Finding the strain along [0001] under uniaxial stress that gives Ta3AlC2 (P6_3/mmc) a chosen density

The density of Ta3AlC2 (P6_3/mmc) depends on the strain along [0001] under uniaxial stress. We look for the strain along [0001] under uniaxial stress that gives 12.43 g/cm³, within 0.01 g/cm³. For this we run PET-MAD-S 1.6 calculations in UPET. Settings in between cannot be run. The allowed settings are -1, 0, +1 and +2 %.

At 0 %, the first run gives 12.49 g/cm³.

The last result was too high. The next step follows from the fact that stretching a crystal usually lowers its density. We therefore try +2 %. The run gives 12.41 g/cm³.

One result at 0 % and one at +2 % enclose the target. The next setting, +1 %, lies between them. It gives 12.46 g/cm³.

The settings +1 % and +2 % are neighbours. The target of 12.43 g/cm³ lies between their results. Neither result is within the tolerance. The closer one is +2 %, with 12.41 g/cm³. A straight line between the two results reaches 12.43 g/cm³ at about +1.6 %.